This search asks at which biaxial strain in the (0001) plane the in-plane stress of FeBr3 (R-3) reaches -1.0 GPa, within 0.2 GPa. rVV10 calculations in the unnamed plane-wave code answer it. For this question, the data set offers runs at -2.4, -1.2, +1.2 and +2.4 % and nowhere else.

The first run, at +2.4 %, gives 1.2 GPa. Because the value is too high and more stretching needs more tensile stress, the search chooses -1.2 % next. That run returns -0.7 GPa. The direction is right but the step is too small. A run further on, at -2.4 %, gives -1.5 GPa. Between -2.4 % and -1.2 % the result passes the target of -1.0 GPa, but both values stay outside the tolerance and no further setting is available. The best result is -0.7 GPa, at -1.2 %. A straight line through the two results reaches the target at about -1.6 %.